Computational screening of crystals that contain zinc by elastic constant C11

One at a time, 9 crystals that contain zinc are calculated with PET-OMat-S in UPET until one gives an elastic constant C11 of 70.52 GPa within 7.00 GPa. The table below lists the volume per atom of each candidate, known from earlier calculations.

| candidate | structure | volume per atom (Å³) |
|---|---|---|
| ZnTe | R3m | 29.56 |
| MgZnTe2 | P-4m2 | 32.05 |
| CaZnIN | R3m | 19.85 |
| Mg3ZnSe4 | Pm-3m | 20.58 |
| ZnSiCS | R3m | 14.24 |
| ZnIrP2 | R3m | 19.26 |
| ZnIr3N | Pm-3m | 13.59 |
| Zn2GaNi | P4/mmm | 14.49 |
| Zn2Cd3SeS4 | R3m | 24.40 |

The choice of candidates relies on a trend from earlier results for crystals that contain zinc: a larger volume per atom mostly goes with a lower elastic constant C11.

We begin with Zn2Cd3SeS4, obtaining 83.99 GPa.

Since the value is too high, ZnTe is tried next, having a larger volume per atom of 29.56 Å³. It yields 70.17 GPa.

With this, the crystal sought is found after two runs.